I want to know at which biaxial strain in the (11-20) plane the volume per atom of Al2In3P5 (R3m) reaches 23.23 Å³, within 0.04 Å³. I answer this with r2SCAN calculations in VASP. The available runs cover -3, -2, -1 and 0 % and nothing in between.

The run at 0 % comes out at 23.54 Å³.

With the value too high, I used what is known from physics: stretching a crystal usually gives it more volume. That pointed me to −1 %, and the run gave 23.23 Å³. This lies close enough to the target of 23.23 Å³, and I stopped after two runs.